We search for the pressure that sets the density of TiTaWN3 (Pm) to 12.47 g/cm³ within 0.01 g/cm³. Each run uses r2SCAN in VASP. Calculations are available only at 0, 1.5, 3 and 4.5 GPa.

We start at 3 GPa. This gives 12.42 g/cm³.
The result to date is too low. The next step follows from the fact that pressure raises the density. Setting 4.5 GPa gives 12.47 g/cm³.
This agrees with the target within the tolerance, and the search ends.